This entry seeks the biaxial strain in the (0001) plane at which YScGaN3 (P3m1) has an elastic constant C13 of 116.9 GPa. A deviation of 0.8 GPa is accepted. The runs use PBEsol in Quantum ESPRESSO. The permitted settings are -2.25, -1.5, -0.75 and 0 %. Runs at other settings are not possible.

Run one is at 0 %. It gives 100.6 GPa.

The opening run used the extreme setting at one end. Its value lay below the target. The remaining candidates all lie on one side of it. Of these, -0.75 % comes next. It yields 105.7 GPa.

Drawing a straight line through the last two results gives about -2.40 %. The closest setting available is -2.25 %. It yields 116.9 GPa.

This is close enough to the target. No further runs are needed.